Which of the crystals that contain carbon has the effective hole mass we want

Here there are 12 crystals that contain carbon, and the goal is the one whose effective hole mass comes to 0.45 mₑ, within 0.08 mₑ. Each candidate is calculated separately with PBE, using CP2K 2026.2. Before any of this, the structures had been relaxed with a different method, PBEsol.

To start with, this is the band gap of each candidate from earlier calculations:

| candidate | structure | band gap (eV) |
|---|---|---|
| SnC5N8 | I-4 | 1.056 |
| Ga5C3N | P6_3mc | 0.345 |
| MgCO3 | R-3c | 5.029 |
| TiSiC2 | Ima2 | 1.195 |
| CdCO3 | R-3c | 2.897 |
| Si7SnC8 | P3m1 | 0.988 |
| SiCO4 | P6_3 | 6.142 |
| Sr2Li2TeC | Pmn2_1 | 0.708 |
| CaCO3 | R-3c | 5.106 |
| SiGe2CN4O2 | P1 | 3.692 |
| Si7SnC8 | R3m | 0.730 |
| Si7GeC8 | P3m1 | 2.205 |

What guides the choice is a trend in earlier results for crystals that contain carbon: where the band gap is larger, the effective hole mass is mostly larger too.

The first candidate is SiCO4, with an effective hole mass of 1.58 mₑ. The value lies above the target. A crystal with a smaller band gap should help, so SiGe2CN4O2 (3.692 eV) is next, giving 1.62 mₑ. For SiGe2CN4O2 the rule of thumb fails, and the result drifts away from the target. So the band gap isn't everything, and we carry on. We're above the target, so we pick SnC5N8, whose band gap of 1.056 eV is smaller. That gives 1.70 mₑ. That went the wrong way: SnC5N8 takes us further from the target, which shows the band gap alone doesn't decide it. We keep going. We're above the target, so we pick Ga5C3N, whose band gap of 0.345 eV is smaller. That gives 0.44 mₑ. That matches the target of 0.45 mₑ, so this is the crystal the search was after.